This search goes through 13 crystals of four elements one at a time, calculating the effective electron mass with LDA in GPAW 26.7.0 with local orbitals, until one reaches 0.331 mₑ within 0.010 mₑ. The geometries used here come from an earlier relaxation with r2SCAN. The band gap of each candidate is already known from earlier calculations:

```
candidate           band gap (eV)
Cd5HgSeS5 (Cm)               0.44
BeCd5SeS5 (Cm)               0.97
MgBeGe2As4 (I-4)             0.48
Mg2SiGeO6 (Cc)               3.31
MgCd5SeS5 (Cm)               1.00
Ba2TlPCl2 (P-6m2)            0.54
ZnCd5SeS5 (Cm)               0.80
Sn4SeSO6 (R3m)               1.53
ZrTiSn2O6 (P4/mmm)           1.53
MgBeSi2As4 (I-4)             1.16
Zn2AlAgSe4 (I-42m)           0.90
Cd5SnSeS5 (Cm)               1.07
WSi2GeO8 (P3m1)              2.50
```

The choice is guided by earlier results for crystals of four elements: in these, a larger band gap usually comes with a larger effective electron mass.

1. Starting with WSi2GeO8, we obtain 1.864 mₑ.
2. Above the target, hence a smaller band gap: Cd5HgSeS5, with 0.44 eV, gives 0.060 mₑ.
3. A straight line through the last two results puts the target at a band gap of about 0.75 eV. Of those left, ZnCd5SeS5 comes nearest (0.80 eV), and it gives 0.097 mₑ.
4. That is too low, so next is a crystal with a larger band gap: MgBeSi2As4, at 1.16 eV. It gives 0.423 mₑ.
5. A linear estimate from the last two points suggests a band gap near 1.06 eV. The closest remaining candidate is Cd5SnSeS5, at 1.07 eV, giving 0.349 mₑ.
6. The value is too high, so the next candidate, MgCd5SeS5, has a smaller band gap (1.00 eV). It yields 0.119 mₑ.

The closest result was 0.349 mₑ, obtained for Cd5SnSeS5. That is not close enough, as the results and the guiding rule indicate a band gap between 1.00 eV and 1.07 eV, and no candidate left untried lies in that range. The search therefore closes without a result.